How to find the share of Sb replaced by P that gives AlGa5Sb6 (Cm) a wanted density

Using PBE in VASP, we calculate the density of AlGa5Sb6 (Cm) at several settings of the share of Sb replaced by P, looking for the one that gives 4.578 g/cm³ within 0.070 g/cm³. Runs are available at 0, 16.7, 50, 83.3 and 100 % and at no other settings.

A first calculation at 100 % yields 3.726 g/cm³. The value from the first run, made at the end of the range, is too low. The remaining settings all lie on one side, so 50 % comes next. It yields 4.610 g/cm³. This result is close enough to the target, so the search stops after two runs.